For Al3InN4 (Pm-3m), I searched for the pressure that sets its band gap to 2.30 eV, within 0.01 eV, using PBE in Quantum ESPRESSO. The atomic positions and cells had been relaxed with LDA before I ran these calculations. Only the following settings could be computed: 0, 3, 6 and 9 GPa.

At 0 GPa, the result is 2.17 eV.

Because I had started at an extreme setting and fallen short, there was only one direction left to go. I moved to 6 GPa and obtained 2.29 eV.

Since this is within the tolerance, there was no need for another run.